## Selection from crystals with the fluorite structure by lattice parameter a

The aim is to find, among 14 crystals with the fluorite structure, one with a lattice parameter a of 5.54 Å, within 0.09 Å. Candidates are calculated one by one with LDA in SIESTA 5.4.2.

Each candidate's mean atomic mass is available in advance, as listed here.

```
candidate,mean atomic mass (u)
PtSn2,144.17
CoGe2,68.06
SrCl2,52.84
IrSn2,143.21
SnO2,50.24
ZrSe2,83.06
WO2,71.95
IrSi2,82.80
SrBr2,82.48
CaF2,26.02
NiO2,30.23
SiO2,20.03
CoCu2,62.01
ZnGa2,68.28
```

In earlier results for crystals with the fluorite structure, the lattice parameter a is mostly larger when the mean atomic mass is higher. This is used to choose the next candidate. Run 1 is CoCu2. Its lattice parameter a is 5.33 Å. Too low. The next choice is ZnGa2, whose mean atomic mass is higher at 68.28 u. It yields 5.94 Å. To bring the value down, CoGe2 is taken next, with a lower mean atomic mass of 68.06 u. It gives 5.56 Å. This is the crystal that was looked for, after three runs.